The question is which of 12 crystals of space group C2/m that contain antimony has a Young's modulus of 55.2 GPa, within 3.0 GPa. I answer it by calculating the candidates one after another with SevenNet-l3i5 in SevenNet.

I start from earlier calculations, which give the formation energy for every candidate:

```
candidate     formation energy (eV/atom)
Ag2Sb8O21                          -1.06
Rb2LuYMg8Sb8                       -0.54
Ba4NbSbS8                          -1.46
Sr4NbSbO8                          -2.46
TaPb2SbS6                          -0.52
Sr2BiSbO6                          -2.05
MgSb2O6                            -1.58
Sb4PClO4                           -0.91
Y4SbClO4                           -2.90
Zr6AlSb                            -0.35
Sc5Al2Sb7                          -0.62
Ca2BiSbO6                          -2.04
```

Among crystals of space group C2/m that contain antimony, earlier results show that a higher formation energy mostly goes with a lower Young's modulus. I let this guide which candidate to try. The first candidate is Sr2BiSbO6, with a Young's modulus of 112.6 GPa. Since the result is too high, I moved to Sc5Al2Sb7, whose formation energy is higher at -0.62 eV/atom. The result is 46.4 GPa. From a linear estimate over the last two runs, the formation energy should be about -0.81 eV/atom. The closest remaining candidate is Sb4PClO4 at -0.91 eV/atom, which gives 62.9 GPa. After three runs, I have not found the crystal I was looking for. From the results so far and the rule behind the search, it should have a formation energy between -0.91 eV/atom and -0.62 eV/atom, but none of the candidates I have not yet tried falls in that range. The closest result was that of Sb4PClO4, at 62.9 GPa.